# Matching a target band gap among crystals of space group Cm

We search 10 crystals of space group Cm for one with a band gap of 2.40 eV within 0.09 eV, calculating the band gap with PBEsol in VASP for one candidate at a time. The table below lists the mean atomic mass of each candidate, which is known beforehand.

| candidate | mean atomic mass (u) |
|---|---|
| Ga3InAs2P2 | 67 |
| Ga4As3P | 67 |
| Y2TiSiO7 | 33 |
| Mg2Zn5O7 | 35 |
| Cd6Te2Se3S | 100 |
| Ta2W2CN3 | 98 |
| AlB2SbAsP | 46 |
| HfTiPb2N4 | 87 |
| ScInBN3 | 35 |
| Ti3GeO8 | 29 |

Among crystals of space group Cm, a higher mean atomic mass mostly goes with a smaller band gap in earlier results. We use this trend to choose the next candidate.

The search begins with Ga3InAs2P2, which yields 0.67 eV. Being below the target, this points to a crystal with a lower mean atomic mass, and Ti3GeO8, at 29 u, yields 2.40 eV. With this result, the search finds the crystal that matches the target of 2.40 eV.